This search looks for the share of Ba replaced by Sr that brings the band gap of BaS (rock salt) to 3.23 eV, to within 0.01 eV, using HSE06 calculations in VASP. The crystal structures were relaxed beforehand with a different method, PBEsol. Only the settings 0, 25, 75 and 100 % are supported for runs.

At 100 %, the first run yields 3.38 eV. With the first run at an end of the range and its value too high, only one direction is left to explore. The workflow continues with 75 %: 3.23 eV. This is within the tolerance of the target, and the search ends after two runs.